Screening crystals that contain titanium for a given value of volume per atom

The volume per atom of 12 crystals that contain titanium is calculated one by one with PBE in Quantum ESPRESSO until one comes within 0.2 Å³ of 13.4 Å³.

The mean atomic mass of each candidate is already known and is listed below.

| candidate | mean atomic mass (u) |
|---|---|
| ScTi3N4 (Pm-3m) | 30.57 |
| TiNbCu2 (Pmm2) | 66.97 |
| HfTiCu2Si4 (P4mm) | 58.22 |
| TiCoSb (half-Heusler) | 76.19 |
| TiGa3N4 (Pm-3m) | 39.13 |
| TiMo3 (P4/mmm) | 83.93 |
| Ca2TiCrO6 (P4/mmm) | 27.60 |
| HfTi4N5 (Immm) | 44.00 |
| BaSr2TiSn2O9 (P-3m1) | 49.46 |
| Sr4ZrHfTi2O12 (I4/mmm) | 45.40 |
| TiO2 (Pa-3) | 26.62 |
| Hf3TiO8 (Amm2) | 59.28 |

Since earlier results for crystals that contain titanium show a higher mean atomic mass mostly going with a larger volume per atom, the mean atomic mass is used to guide the choice.

The first candidate is Ca2TiCrO6, and its volume per atom comes out as 11.2 Å³. This is too low, so a crystal with a higher mean atomic mass is next: Sr4ZrHfTi2O12, whose mean atomic mass is 45.40 u. It gives 13.3 Å³. The crystal therefore meets the condition, and no further candidates need to be checked.